Below, the biaxial strain in the (100) plane is varied for Zr3HfC2N2 (Cm) until its volume per atom lies within 0.1 Å³ of 12.2 Å³. The calculations were done in VASP 6.6.1 with PBE. Results can be looked up for the settings -1.5, -0.75, 0, +0.75 and +1.5 %, but not for any intermediate setting.

Starting at 0 %, we obtain 12.5 Å³. We know that stretching a crystal usually gives it more volume. With the value too high, the next run uses -0.75 % and gives 12.4 Å³. A linear estimate from the last two runs puts the target near -2.25 %. We use the closest available setting, -1.5 %, and get 12.2 Å³. That is close enough to the target of 12.2 Å³, and the search ends after three runs.